The biaxial strain in its plane is varied until the mean nearest-neighbour distance of HfTeS (single layer), calculated with r2SCAN in GPAW, lies within 0.0020 Å of 2.6735 Å. Calculations are available only at -1.2, 0, +1.2 and +2.4 %.

The first run, at 0 %, gives 2.6631 Å.
The value so far is too low. Since stretching a crystal usually moves its atoms apart, the next setting is +2.4 %, which gives 2.6843 Å.
The last two runs, joined by a straight line, point to about +1.2 %. At +1.2 %, the nearest available setting, the value is 2.6734 Å.
This is within the tolerance, so the search ends after three runs.

The table below lists all runs in the order in which they were made.

```
strain (%),mean nearest-neighbour distance (Å)
0,2.6631
2.4,2.6843
1.2,2.6734
```